This page records a search for the biaxial strain in the (001) plane that brings the strain normal to the plane of Zn3Hg2Te5 (I-4m2) to 2.0 % (tolerance 0.4 %), using Stillinger-Weber in LAMMPS 22 Jul 2025. Runs are possible at -3, -1.5, +1.5 and +3 % and at no other settings.

The first run, at -3 %, gives 3.6 %. The result so far is too high. Since a crystal that is stretched in a plane usually gets thinner across it, I moved to -1.5 %, which gives 1.8 %. This meets the target of 2.0 % within the tolerance, and I stopped after two runs. An interpolation between the runs puts exactly 2.0 % at about -1.67 %.